**Target work function within sheets that contain tin**

This search covers 12 sheets that contain tin. It seeks a work function of 5.80 eV (tolerance 0.03 eV) and calculates it with PBE+D3(BJ) in VASP for one candidate at a time. The mean nearest-neighbour distance of each candidate, known from earlier calculations:

| candidate | form | mean nearest-neighbour distance (Å) |
|---|---|---|
| Nb2SnS6 | 2 layers | 2.502 |
| TaVSnS6 | single layer | 2.439 |
| Sn2TeSe2S | 2 layers | 2.710 |
| TaSnS4 | 2 layers | 2.484 |
| TiSnSe4 | 2 layers | 2.592 |
| MoSnS4 | single layer | 2.451 |
| Sn3TeSe3S2 | single layer | 2.676 |
| NbSnTe2Se2 | single layer | 2.687 |
| HfSnSe4 | 2 layers | 2.686 |
| ZrSnSe3S | single layer | 2.621 |
| ZrSnTe4 | single layer | 2.910 |
| NbSn3S8 | single layer | 2.529 |

Among sheets that contain tin, a larger mean nearest-neighbour distance has mostly gone with a smaller work function in earlier results, and the choice follows this. ZrSnTe4 is run first and yields 5.14 eV. Below the target. A smaller mean nearest-neighbour distance is tried with TiSnSe4 (2.592 Å), which gives 5.71 eV. A linear estimate gives a mean nearest-neighbour distance of about 2.542 Å. The closest remaining candidate is NbSn3S8, at 2.529 Å, with 5.82 eV. This crystal is the one looked for, found after three runs.